The aim is to find the pressure at which the mean nearest-neighbour distance of Al4Ni5Cu3 (P3m1) reaches 2.41 Å, within 0.01 Å. This is determined with PBEsol calculations in VASP 6.6.1. Runs are available at 0, 5, 10, 15 and 20 GPa and at no intermediate or further settings.

The run at 10 GPa is the first and gives 2.39 Å. So far the result is too low. From physics, pressure usually brings the atoms closer together. Accordingly, 5 GPa was run next, and it gave 2.41 Å. Since this is close enough to 2.41 Å, the search is complete.